At which pressure does TiCoSb (half-Heusler) reach a volume per atom of 15.566 Å³, within 0.040 Å³? This is answered with PET-OMAD-S calculations in UPET. Only the settings 0, 2, 4 and 8 GPa are available for calculation.

A first calculation at 0 GPa gives 16.412 Å³.

The last result was too high. The relevant physical fact is that pressure lowers the volume per atom. Accordingly, 4 GPa was chosen next. This run gave 15.981 Å³.

A linear estimate gives about 7.9 GPa. The nearest setting that can be used is 8 GPa. It gives 15.575 Å³.

The target is met within the tolerance. The search ends with this run.